**Finding the share of S replaced by Se that gives ReMoS4 (single layer) a chosen lattice parameter b**

At which share of S replaced by Se does the lattice parameter b of ReMoS4 (single layer) reach 5.51 Å, within 0.01 Å? This section answers the question with PET-MAD-S 1.6 calculations in UPET. You may choose only among 0, 12.5, 50, 75 and 100 %, since no other settings can be run.

The first run, at 100 %, gives 5.81 Å.
The first run used a setting at one end of the range, and its value came out too high. Only settings on one side remain, so the next run uses 75 %. It gives 5.67 Å.
From the last two runs, a linear estimate gives about 46 %. The run at 50 %, the nearest setting available, yields 5.66 Å.
We are closer now, but not yet there. Going further in the same direction, to 0 %, yields 5.51 Å.
This meets the tolerance, and the search finishes.